Target: a basal-plane product of resistivity and mean free path of 5.9 ×10⁻¹⁶ Ω m², within 0.5 ×10⁻¹⁶ Ω m². Candidates: 11 crystals that contain nickel. Each is calculated in turn with PBEsol in VASP. From earlier calculations, the candidates have the following values of volume per atom.

\begin{tabular}{lr}
\hline
candidate & volume per atom (Å³) \\
\hline
HfFeCoNi (P4mm) & 13.0 \\
CoNi2Cu (R3m) & 10.6 \\
FeNi (R-3m) & 10.8 \\
TaNi3 (I4/mmm) & 11.9 \\
NbNi3 (I4/mmm) & 11.9 \\
NiAgIr2 (P4/mmm) & 13.8 \\
Al2NiAg (R-3m) & 14.2 \\
CoNiCu2 (P4mm) & 10.9 \\
NiPtGe (P4/nmm) & 13.4 \\
Sr2NiCuSb2 (P-6m2) & 25.0 \\
Sr2NiCuP2 (P-6m2) & 19.8 \\
\hline
\end{tabular}

For crystals that contain nickel, volume per atom and basal-plane product of resistivity and mean free path mostly rise together: a larger volume per atom, a larger basal-plane product of resistivity and mean free path. This guides which candidate comes next.

1. First candidate: TaNi3, with 12.2 ×10⁻¹⁶ Ω m².
2. That is too high. So the next candidate has a smaller volume per atom: CoNi2Cu, with 10.6 Å³. It gives 5.5 ×10⁻¹⁶ Ω m².

This is the crystal searched for. The search ends.